Using SevenNet with SevenNet-0, candidates from 9 crystals of space group C2 are calculated one by one until one has a density of 5.671 g/cm³ within 0.200 g/cm³. Already known for every candidate is its mean atomic mass, given here.

| candidate | mean atomic mass (u) |
|---|---|
| LuScSi2O7 | 35.3 |
| Ti3MoSi2C6 | 30.6 |
| CuAuSn4Bi4 | 157.1 |
| Mg2Ge2As3P | 56.2 |
| NbMoCN | 53.7 |
| Si3Ge2SnN8 | 32.9 |
| ZrHf2CN2 | 81.4 |
| Zr3Hf5Si8 | 86.9 |
| Y2NbSbO8 | 43.4 |

Guiding the choice is a trend from earlier results for crystals of space group C2: those with a higher mean atomic mass mostly have a higher density. A first calculation, for NbMoCN, returns 8.127 g/cm³. Since the result exceeds the target, Si3Ge2SnN8 follows, with a lower mean atomic mass of 32.9 u, and yields 4.839 g/cm³. Drawing a straight line through the last two points suggests a mean atomic mass of roughly 38.2 u, so LuScSi2O7 (35.3 u) is next. It gives 4.787 g/cm³. Contrary to the rule of thumb, LuScSi2O7 takes the result away from the target, showing that mean atomic mass is not the whole story. Searching continues. With the value too low, Y2NbSbO8 is tried next for its higher mean atomic mass of 43.4 u. Result: 5.652 g/cm³. With a result matching 5.671 g/cm³, this crystal is the one looked for. It took four runs.